This memo tracks a search through 10 crystals that contain silicon for a band gap of 5.519 eV, within 0.200 eV. Each candidate is run separately with evGW@r2SCAN in VASP. Before these calculations, the structures were relaxed with a different method, HSE06. Each candidate's mean atomic mass is known beforehand and is listed here.

| candidate | structure | mean atomic mass (u) |
|---|---|---|
| Mg2SiGeO6 | C2/m | 24.5 |
| Si3Ge4SnC8 | Fmm2 | 36.8 |
| SiGe | P-3m1 | 50.4 |
| Hf3Si3N8 | C2 | 52.3 |
| SiGe2SnC4 | I2_12_12_1 | 42.5 |
| Li8SiSnO8 | Amm2 | 18.4 |
| SiC | P6_3mc | 20.0 |
| Cd2Si2AsP3 | C2 | 56.1 |
| SiGe4Sn3C8 | Fmm2 | 48.2 |
| HfCd4SiO8 | P2/m | 56.0 |

For crystals that contain silicon, earlier results point to a trend: as the mean atomic mass goes up, the band gap mostly goes down. So a higher mean atomic mass suggests a smaller band gap, and we pick accordingly.

First up is Cd2Si2AsP3, with a band gap of 1.858 eV. We fell short, so the next pick has a lower mean atomic mass. That is Si3Ge4SnC8, with 36.8 u, giving 2.329 eV. The result is below target, so a lower mean atomic mass is called for. Li8SiSnO8 has 18.4 u and comes out at 7.262 eV. A linear estimate from the last two points lands at about 24.9 u for mean atomic mass. The closest remaining candidate is Mg2SiGeO6 (24.5 u), which gives 7.170 eV. That wraps up the search. Going by the results so far and the rule we used to guide it, the crystal we want should have a mean atomic mass between 24.5 u and 36.8 u, but none of the untried candidates falls in that range. The closest result was Mg2SiGeO6's, at 7.170 eV.